## SrCaSn2O6 (P4/mmm): finding the pressure that gives the wanted density

This entry records a search over pressure for SrCaSn2O6 (P4/mmm). The target is a density of 6.06 g/cm³, within 0.02 g/cm³, and each run is a rigid-ion Morse calculation in LAMMPS. The available runs cover 0, 4, 8 and 12 GPa and nothing in between.

Starting at 0 GPa, I obtain 5.80 g/cm³. At this point the value was too low, and it is known that pressure raises the density. Following that, I tried 4 GPa, which gave 5.94 g/cm³.

A straight line through the last two runs reaches the target at about 7.4 GPa. The nearest setting available is 8 GPa, which gives 6.07 g/cm³. This result meets the target within the tolerance, and three runs were enough.